### Setting share of B replaced by Al for a target bulk modulus in BP (zinc blende)

This entry seeks the share of B replaced by Al at which BP (zinc blende) has a bulk modulus of 94.8 GPa. A deviation of 4.0 GPa is accepted. The runs use PET-OMAD-S in UPET 0.3.1. Each run must use one of the settings 0, 25, 50, 75 and 100 %.

Starting at 100 % gives a value of 82.9 GPa. The opening run used the extreme setting at one end. Its value lay below the target. The remaining candidates all lie on one side of it. Of these, 50 % comes next. It yields 111.3 GPa. A straight line through the last two runs reaches the target at about 79 %. The nearest available setting is 75 %. It gives 96.6 GPa. This is close enough to the target. No further runs are needed.